Here we look for a biaxial strain in the (100) plane that brings the minimum direct gap of Si2GeO6 (C222) to 4.400 eV. The tolerance is 0.020 eV. The runs use PBEsol in VASP 6.6.1. Keep the available settings in mind. They are -1, 0, +1 and +2 %, and nothing in between.

The first run, at 0 %, gives 4.649 eV. This is above the target. One point alone shows no direction, so we add a run at -1 %. It gives 4.740 eV. A straight line through the last two points meets the target at roughly +2.7 %. So we try +2 % next. The result is 4.407 eV. That falls within the tolerance. We are done after three runs.